The question was which of 11 crystals of space group P6_3/mmc that contain sodium has a maximum zone-centre phonon frequency without LO shift of 126 cm⁻¹, to within 20 cm⁻¹. I calculated the maximum zone-centre phonon frequency without LO shift for one candidate at a time with PBEsol in Quantum ESPRESSO. From earlier calculations, the bulk modulus of each candidate is as follows:

| candidate | bulk modulus (GPa) |
|---|---|
| NaNbO2 | 154 |
| BaNa2 | 9 |
| NaHgSb | 27 |
| NaAuSe | 42 |
| CsNa2 | 5 |
| Na3P | 26 |
| NaNbS2 | 83 |
| Na3As | 23 |
| NaNbSe2 | 68 |
| Na3Sb | 20 |
| NaTaO2 | 167 |

Past results for crystals of space group P6_3/mmc that contain sodium show the bulk modulus and maximum zone-centre phonon frequency without LO shift rising together for the most part, with a higher bulk modulus generally meaning a higher maximum zone-centre phonon frequency without LO shift. That shaped the order of the search. The first candidate was Na3Sb, with a maximum zone-centre phonon frequency without LO shift of 198 cm⁻¹. With the result too high, I turned to CsNa2, which has a lower bulk modulus (5 GPa), and obtained 114 cm⁻¹. So this is the crystal in question, and the search ended after two runs.